For AlGaO3 (R3m), the biaxial strain in the (0001) plane is varied until the mean nearest-neighbour distance comes to 1.8998 Å within 0.0020 Å, with each run calculated by MACE-MPA-0 in MACE 0.3.16. At present, the calculations can be carried out at -2, -1, 0, +1 and +2 % only.

A first run at 0 % comes out at 1.9210 Å. Our value at this stage is too high, and stretching a crystal usually moves its atoms apart. The next setting is therefore −2 %, with a result of 1.9008 Å. Here the result falls within the tolerance around the target 1.8998 Å, and the search ends.